The uniaxial stress of ZrVC2 (C2/m) depends on the strain along [100] under uniaxial stress. Which strain along [100] under uniaxial stress gives -6.1 GPa, within 0.6 GPa? r2SCAN calculations in VASP 6.6.1 are used to find out. Runs are available only at -1.6, -0.8, +0.8 and +1.6 %.

The search starts at -0.8 %. The result is -3.0 GPa.

So far the value is too high. The search moves to -1.6 % because more stretching needs more tensile stress. Result: -6.2 GPa. This is within the tolerance. The search ends.